The density of states near the Fermi level of crystals that contain tantalum: a screening study

Here the question is which of 14 crystals that contain tantalum reaches a density of states near the Fermi level of 0.545 states/eV per atom, give or take 0.020 states/eV per atom. The density of states near the Fermi level is computed for one candidate at a time, with r2SCAN in the unnamed code.

Earlier calculations provide the mean nearest-neighbour distance of all candidates, listed here.

| candidate | structure | mean nearest-neighbour distance (Å) |
|---|---|---|
| TiTaAl2 | Pmmm | 2.815 |
| ScTaN2 | P6_3/mmc | 2.204 |
| ZrTa3C4 | R-3m | 2.246 |
| Ti3TaGe2 | I4mm | 2.629 |
| Ta2NbCN2 | Pm | 2.089 |
| Ta2PtW | P4/mmm | 2.792 |
| TaNb2Ge6 | C222 | 2.664 |
| TaWMo2 | Heusler | 2.759 |
| Ba2TiTaO6 | Fm-3m | 2.189 |
| TiTaSi | P4/nmm | 2.604 |
| TaAg5 | C2/m | 2.802 |
| TiTaNb2N4 | P4mm | 2.175 |
| TiTa3C4 | Pmmm | 2.204 |
| TaNbCN | Pmm2 | 2.241 |

Earlier results for crystals that contain tantalum show that those with a larger mean nearest-neighbour distance mostly have a higher density of states near the Fermi level, and we use this to guide the choice.

First, Ti3TaGe2 is calculated, with a result of 0.696 states/eV per atom.

The value is too high. TaNbCN, whose mean nearest-neighbour distance is smaller at 2.241 Å, comes next and gives 0.524 states/eV per atom.

From a straight line through the two most recent results, the target corresponds to a mean nearest-neighbour distance of about 2.288 Å. The closest remaining crystal is ZrTa3C4 (2.246 Å), with a result of 0.269 states/eV per atom.

With ZrTa3C4, the result moved the wrong way. The rule of thumb is only a rough guide, and the mean nearest-neighbour distance is not all that matters. We carry on. Since the result is below the target, the next candidate should have a larger mean nearest-neighbour distance. We choose TiTaSi (2.604 Å), which gives 0.548 states/eV per atom.

With this result inside the tolerance, the search stops here, after four runs.